At which biaxial strain in the (0001) plane does the Debye temperature of RbYS2 (R-3m) reach 316.6 K, within 0.5 K? We answer this with PBEsol calculations in Quantum ESPRESSO. We pick the answer from -3, -2, -1 and 0 %, because those are the only settings we can run.

We start at 0 % and get 307.6 K.

We begin at the edge of the range and get a value that is too low. This leaves one direction open, so we continue with -1 % and obtain 310.8 K.

From the last two runs, a linear estimate gives about -2.8 %. The nearest setting we can use is -3 %, and it gives 316.7 K.

With this result inside the tolerance, the search is complete.